**Which biaxial strain in the (010) plane gives WMo3S8 (Pmm2) the wanted mean nearest-neighbour distance**

At which biaxial strain in the (010) plane does WMo3S8 (Pmm2) have a mean nearest-neighbour distance of 2.405 Å, within 0.001 Å? The calculations below, done with rev-vdW-DF2 in VASP, answer this. Settings other than -0.75, 0, +0.75 and +1.5 % cannot be run.

Starting at +1.5 % gives 2.420 Å. The value so far is too high. Since stretching a crystal usually moves its atoms apart, the next run was 0 %, which gave 2.410 Å. A linear estimate through the last two runs gives about −0.75 %. −0.75 % is the nearest setting there, with 2.405 Å. This meets the target of 2.405 Å within the tolerance, and the search stops after three runs.